Which of 12 crystals of space group P3m1 has a band gap of 1.935 eV, within 0.090 eV? The band gap is calculated for one candidate at a time with mBJ in VASP 6.6.1. The crystal structures had been relaxed with PBEsol before these calculations.

The candidates and their known mean atomic mass are as follows:

| candidate | mean atomic mass (u) |
|---|---|
| Hg2TeS | 140 |
| InAlN2 | 42 |
| ZnCdTeSe | 96 |
| B8PN7 | 13 |
| Zn2HgTe3 | 119 |
| MgZn4CdO6 | 41 |
| Zn3SeS2 | 57 |
| MgCo2O3 | 32 |
| YAlInN3 | 45 |
| ZnCdSe2 | 84 |
| MgCdHgS3 | 72 |
| AlBAs2 | 47 |

In earlier results for crystals of space group P3m1, mean atomic mass and band gap have mostly moved in opposite directions, a higher mean atomic mass going with a smaller band gap. This helps decide which candidate to try. The calculation for InAlN2, the first candidate, gives 1.544 eV. The value falls short of the target. Next is MgCo2O3, which has a lower mean atomic mass (32 u), and it gives 1.902 eV. That matches the target of 1.935 eV, and the search stops with this crystal.